We search 12 chlorine-doped crystals that contain sulfur for one with a change in volume per atom of -1.21 %. A deviation of up to 0.08 % is accepted. Each candidate is calculated in turn with rev-vdW-DF2 in Quantum ESPRESSO 7.5.

Earlier calculations give the distance to the site's neighbours of each candidate. The table lists them.

| candidate | crystal structure | defect | mean distance to neighbours (Å) |
|---|---|---|---|
| BiSBr | Pnma | Cl-doped, cell of 24 atoms | 2.92 |
| WMoTe3S | P3m1 | Cl-doped, cell of 24 atoms | 2.57 |
| Mo2SeS3 | P3m1 | Cl-doped, cell of 24 atoms | 2.50 |
| PbS | P6_3mc | Cl-doped, cell of 36 atoms | 3.14 |
| WMoTe2SeS | P3m1 | Cl-doped, cell of 24 atoms | 2.51 |
| Mo4Se7S | Pm | Cl-doped, cell of 24 atoms | 2.53 |
| Nb2CS2 | R-3m | Cl-doped, cell of 35 atoms | 2.61 |
| TaMo3S8 | P-6m2 | Cl-doped, cell of 36 atoms | 2.51 |
| WMo3Te6S2 | P-6m2 | Cl-doped, cell of 36 atoms | 2.59 |
| GeSb2Te3S | R3m | Cl-doped, cell of 28 atoms | 3.02 |
| TiMoTe2S2 | P3m1 | Cl-doped, cell of 24 atoms | 2.54 |
| WMoTeS3 | P3m1 | Cl-doped, cell of 24 atoms | 2.54 |

Within chlorine-doped crystals that contain sulfur, crystals with a larger distance to the site's neighbours mostly show a larger change in volume per atom. This comes from earlier results. It guides which candidate we try.

First, Cl-doped GeSb2Te3S is calculated. Its change in volume per atom is 1.53 %. The result is too high. The search moves to a smaller distance to the site's neighbours. The next candidate is Cl-doped Mo2SeS3, at 2.50 Å. It yields -1.23 %. The result lies within the tolerance. So this is the crystal sought.